The question here is which biaxial strain in the (0001) plane sets the volume per atom of Zn2NCl (R3m) to 17.0 Å³, within 0.1 Å³, and we answer it with PBE+D3(BJ) calculations in GPAW 26.7.0. Calculations are possible at -2, -1, 0, +1 and +2 % and at no intermediate or further settings.

The search begins at 0 %, where the result is 16.5 Å³.

So far the result is too low, and stretching a crystal usually gives it more volume. The search therefore continues with +2 % and obtains 17.0 Å³.

This is close enough to the target of 17.0 Å³, which ends the search after two runs.